**Pressure required for a target lattice parameter a in CsLaCl4 (R-3m)**

For CsLaCl4 (R-3m), the pressure giving a lattice parameter a of 4.86 Å, within 0.01 Å, is located through PBEsol calculations in VASP 6.6.1. The answer must come from runs at 0, 1.5, 3, 4.5 and 6 GPa, since these are the only settings that can be computed.

Starting at 0 GPa gives 5.03 Å. Pressure usually shortens the lattice parameters. As the value is too high, 3 GPa is the next setting to try. It gives 4.90 Å.

A straight line through the last two runs reaches the target near 3.9 GPa. The nearest available setting, 4.5 GPa, gives 4.85 Å. This is close enough to 4.86 Å. The search is complete.